Here is how I searched 9 films with (0001) faces for an ionisation energy of 6.67 eV, to within 0.20 eV. Each candidate was calculated separately with PBEsol in Quantum ESPRESSO. For each candidate, the mean nearest-neighbour distance is known from calculations done before:

| candidate | crystal structure | film | mean nearest-neighbour distance (Å) |
|---|---|---|---|
| Al2O3(0001) | R-3c | 10.8 Å | 1.81 |
| Ba3GaN3(0001) | P6_3/m | 8.5 Å | 2.23 |
| MgTiO3(0001) | R-3 | 13.9 Å | 1.89 |
| Na3Bi(0001) | P6_3/mmc | 14.4 Å | 3.15 |
| Cu3AuO2(0001) | R-3m | 11.6 Å | 1.88 |
| SrCd2As2(0001) | P-3m1 | 22.0 Å | 2.77 |
| CaPb2Sb2(0001) | – | 8 Å, Pb at the surface | 3.09 |
| In2S3(0001) | R-3c | 8.8 Å | 2.57 |
| Sc2O3(0001) | P-3m1 | 5.6 Å | 2.11 |

Earlier results for films with (0001) faces show that those with a larger mean nearest-neighbour distance mostly have a lower ionisation energy, so I used that to guide my choice. First up was MgTiO3(0001), at 5.94 eV. Too low. Next I took Al2O3(0001), whose mean nearest-neighbour distance is smaller (1.81 Å), and got 6.60 eV. That makes this the crystal I was after, matching 6.67 eV closely enough.